Goal: find which of 12 crystals that contain silicon has a minimum direct gap of 4.177 eV, within 0.200 eV. Candidates are calculated one at a time with WC in PySCF. Relaxation of the structures was done earlier, with PBEsol.

The mean atomic mass is available for all candidates:

```
candidate     structure  mean atomic mass (u)
Cr2WSi6            C222                    51
VCoSi      half-Heusler                    46
SnSiO4            F-43m                    35
Si3Ge              P3m1                    39
TiSiO4            F-43m                    23
SnSiO4           C222_1                    35
Mg2Si      antifluorite                    26
Si3Sn             P-4m2                    51
Si7Ge              Amm2                    34
TiSiO4              I-4                    23
SiO2             rutile                    20
ZrPdSi     half-Heusler                    75
```

In earlier results for crystals that contain silicon, the minimum direct gap is mostly smaller where the mean atomic mass is higher. This is used to pick candidates.

1. The first candidate is Cr2WSi6, with a minimum direct gap of 0.439 eV.
2. The value falls short, so we choose a lower mean atomic mass. SiO2, with 20 u, gives 5.209 eV.
3. A linear estimate from the last two results places the target near a mean atomic mass of 27 u. The closest remaining candidate is Mg2Si, at 26 u, which gives 1.851 eV.
4. Below target. The next candidate, TiSiO4 (F-43m), has a lower mean atomic mass of 23 u and gives 4.270 eV.

The target of 4.177 eV is met, and the search ends with this crystal.